Screening of crystals with the half-Heusler structure for a target mean nearest-neighbour distance

Among 11 crystals with the half-Heusler structure, which one reaches a mean nearest-neighbour distance of 2.41 Å within 0.01 Å? CHGNet 0.3.0 calculations in the chgnet package test one candidate at a time. The mean atomic mass of each candidate is already known:

| candidate | mean atomic mass (u) |
|---|---|
| MoSO | 48 |
| TiPtSi | 90 |
| TaFeSb | 120 |
| MnCuSb | 80 |
| LaPtBi | 181 |
| LiZnAs | 49 |
| ScNiBi | 104 |
| ScNiSb | 75 |
| MnPtSb | 124 |
| TiSO | 32 |
| TiPtSn | 121 |

Earlier results for crystals with the half-Heusler structure show that those with a higher mean atomic mass mostly have a larger mean nearest-neighbour distance. This guides the choice among the candidates.

For the first candidate, LiZnAs, the mean nearest-neighbour distance comes out as 2.59 Å. The result is too high. A crystal with a lower mean atomic mass follows, TiSO at 32 u, and gives 2.36 Å. By a linear estimate, the target lies at a mean atomic mass of about 36 u. The next candidate is MoSO, nearest at 48 u, with a result of 2.41 Å. This crystal meets the target of 2.41 Å within the tolerance and is the one that was looked for.